This search determines the biaxial strain in the (001) plane that brings the in-plane stress of AlNi (CsCl type) to -3.2 GPa, within 0.3 GPa. Calculations use PBEsol and are performed in CP2K. Runs are available only at the following settings: -1.5, -0.75, +0.75 and +1.5 %.

The initial calculation at +0.75 % yields 1.7 GPa. As more stretching needs more tensile stress, a value that is too high indicates on which side to continue. The next run uses -0.75 % and yields -1.6 GPa. Assuming a linear dependence between the last two runs gives -1.48 %. The closest setting available, -1.5 %, yields -3.0 GPa. The tolerance is met. No further runs are made.